Finding the thickness of a film with (11-20) faces at which AlBN2 (P3m1) reaches a target band gap

The task is to bring the band gap of AlBN2 (P3m1) to 2.5 eV, within 0.1 eV, by changing the thickness of a film with (11-20) faces. Each run is a PBEsol calculation in VASP. We can only run the calculation at 4.3, 5.7, 7.1 and 8.6 Å. No other settings are available.

We start at 5.7 Å. The result is 2.3 eV. The value is too low. We do not yet know the direction, so a second run is made at 4.3 Å. The result is 1.8 eV.

That step made things worse. We go the other way, to 7.1 Å, which gives 2.5 eV. That is within the tolerance, so the search stops here.

Each run is shown below, in the order in which it was made.

```
thickness (Å)  band gap (eV)
5.7                      2.3
4.3                      1.8
7.1                      2.5
```